To find out at which share of Pd replaced by Au the mean nearest-neighbour distance of Pd (fcc) equals 2.9120 Å within 0.0080 Å, a series of WC runs was made in GPAW 26.7.0. The available runs cover 0, 25, 50, 75 and 100 %, and nothing in between or beyond.

Starting at 0 %, we get 2.7505 Å.
At the end of the range, the first run gave a value that is too low. That leaves settings on one side only. Next is 50 %, which gives 2.8251 Å.
Still short of the target, though moving the right way. Going on to 75 % gives 2.8685 Å.
That moved toward the target but fell short, so we continue to 100 % and get 2.9100 Å.
That counts as a match for the target, and the search ends here after four runs.